Task: among 8 crystals of the WC type, find one with a Fermi velocity of 8.86 ×10⁵ m/s to within 0.20 ×10⁵ m/s. Candidates are calculated one after another with AM05 in ABINIT. Below is the volume per atom per candidate, as found in earlier calculations.

```
candidate,volume per atom (Å³)
TiAl,16.166
WP,14.195
MoP,14.069
BN,5.770
NbAl,16.848
AlW,15.206
NbP,15.497
TaAl,16.755
```

The choice is guided by earlier results for crystals of the WC type, where a larger volume per atom mostly came with a lower Fermi velocity.

First candidate: MoP, with a Fermi velocity of 6.37 ×10⁵ m/s. Too low, so we chose BN, with a smaller volume per atom of 5.770 Å³. It gives 8.84 ×10⁵ m/s. This is the crystal we were looking for, found after two runs.